## Finding a wanted ionisation energy among films that contain phosphorus

This search asks which of 10 films that contain phosphorus has an ionisation energy of 6.18 eV to within 0.04 eV. Candidates are calculated one by one with LDA, using GPAW 26.7.0.

The band gap of each candidate is known from previous calculations and is given in the table.

| candidate | crystal structure | film | band gap (eV) |
|---|---|---|---|
| In3AsP2(110) | – | 12 Å, As at the surface | 0.90 |
| AlP(110) | zinc blende | 3.8 Å | 2.19 |
| LiZrSiP(100) | P4/nmm | 3.5 Å | 0.38 |
| Al2PN(11-20) | P3m1 | 6.9 Å | 1.51 |
| B5As2P3(110) | – | 8 Å, As at the surface | 0.30 |
| Al2GaP3(010) | Imm2 | 5.8 Å | 0.47 |
| CuPN2(110) | I-42d | 9.3 Å | 1.68 |
| B5P3N2(110) | – | 8 Å, N at the surface | 0.40 |
| In3As2P(100) | C2 | 6.3 Å | 0.28 |
| Ga3AsP2(010) | Imm2 | 17.5 Å | 0.79 |

The choice is guided by a trend seen in earlier results for films that contain phosphorus: a larger band gap mostly means a higher ionisation energy.

We start with CuPN2(110), which gives 5.99 eV.

We need a higher value, so we choose AlP(110) with its larger band gap of 2.19 eV. It gives 6.20 eV.

This is the crystal we were after, which ends the search after two runs.